For AgSn2 (P6/mmm), the pressure giving a Fermi velocity of 9.29 ×10⁵ m/s within 0.03 ×10⁵ m/s is sought by calculation (PBE, ABINIT). Only the following settings are open for runs: 0, 2, 4 and 6 GPa.

Initial setting 0 GPa. Result: 9.06 ×10⁵ m/s. The starting setting was the end of the available range, and its value was too low. The search can move in one direction only. Next: 2 GPa, giving 9.27 ×10⁵ m/s. That meets the target 9.29 ×10⁵ m/s within tolerance. Search stopped after two runs.